The task is to find, among 13 crystals that contain lanthanum, a crystal whose density is 8.98 g/cm³, within 0.10 g/cm³. Each candidate is calculated in turn with LDA as implemented in VASP. The mean atomic mass of each candidate is already known and is listed below.

| candidate | structure | mean atomic mass (u) |
|---|---|---|
| LaLu2YO6 | Pm | 67.38 |
| La2AlBiO6 | P4/mmm | 60.98 |
| SrLaAuSi3 | Amm2 | 84.63 |
| LaRhSi3 | I4mm | 65.22 |
| LaTi3Si4 | Pm | 49.36 |
| LaRuSi3 | I4mm | 64.85 |
| LaScTa2O8 | C2 | 56.15 |
| KLaTi2O6 | Pmm2 | 36.97 |
| LaPd2As2 | I4/mmm | 100.32 |
| LaLuO3 | R-3c | 72.38 |
| La2AlGaO6 | P4/mmm | 47.05 |
| La2MnAlO6 | P4/mmm | 45.57 |
| LaIrGe3 | I4mm | 109.80 |

Earlier results for crystals that contain lanthanum show that those with a higher mean atomic mass mostly have a higher density. This tendency guides the choice among the candidates.

The search begins with LaTi3Si4. Its density is 4.86 g/cm³.

Because this is too low, the search moves to LaIrGe3, a crystal with a higher mean atomic mass of 109.80 u. Its result is 9.42 g/cm³.

From the last two results, a linear estimate suggests a mean atomic mass of about 103.97 u. We therefore calculate LaPd2As2, whose mean atomic mass of 100.32 u is the closest left, and obtain 8.93 g/cm³.

With this result, the crystal sought has been found, after three runs in total.